Search over share of C replaced by Si for a chosen lattice parameter b in Ta3Nb2C5 (Immm)

At which share of C replaced by Si does the lattice parameter b of Ta3Nb2C5 (Immm) come to 4.4955 Å, within 0.0300 Å? Calculations with optB88-vdW in CP2K are used to answer this. Calculations are available only at the following settings: 0, 40, 60 and 100 %.

A first calculation at 100 % gives 5.1614 Å. The first run was made at a setting at one end of the range, and its value was too high, so only settings on one side remain. The next run therefore uses 60 %, which gives 4.9054 Å. The step was in the right direction but fell short. A run further on, at 0 %, yields 4.4745 Å. This value is acceptable, being within the tolerance, and the search concludes with three runs in all.